**Finding the strain along [110] under uniaxial stress that gives AlNi3C (Pm-3m) a chosen mean nearest-neighbour distance**

At what strain along [110] under uniaxial stress does the mean nearest-neighbour distance of AlNi3C (Pm-3m) come to 2.0116 Å, give or take 0.0005 Å? This search answers the question with PET-OMAD-S calculations run in UPET 0.3.1. Runs are available at 0, +1.5, +3 and +4.5 % and at no other settings.

Starting at 0 %, we get a result of 2.0187 Å. With the first run at a limit of the range and its value too high, the remaining choices all lie on one side. The run at +1.5 % yields 2.0149 Å. From the last two results, a linear estimate places the target at roughly +2.8 %. The run at +3 %, the nearest available setting, yields 2.0115 Å. That is within the tolerance, and the search stops here, after three runs in total.